Among 10 crystals of space group R3, the search looks for a minimum direct gap of 3.260 eV, allowing 0.100 eV. Each candidate is calculated separately with PBE in Quantum ESPRESSO. Each candidate has a volume per atom from earlier calculations. These are listed below.

```
candidate  volume per atom (Å³)
Ag6MoSiO8                  15.8
Sc2AlGaS6                  19.8
Ca2TiGeO6                  12.2
CsKGeH6O6                  11.8
NbAgWO6                    13.4
MgTeO                      17.6
MgTi2ZnO6                  10.6
KNaNb2O6                   14.5
AlB6Sb7                    19.8
HfZn2SiO6                  10.6
```

Among crystals of space group R3, a larger volume per atom has mostly gone with a smaller minimum direct gap in earlier results. The search uses this as a guide. The calculation for MgTeO comes first and yields 0.564 eV. Too low. A crystal with a smaller volume per atom is chosen, MgTi2ZnO6 (10.6 Å³), and gives 3.305 eV. The crystal meets the criterion, so no further candidate is needed. Total: two runs.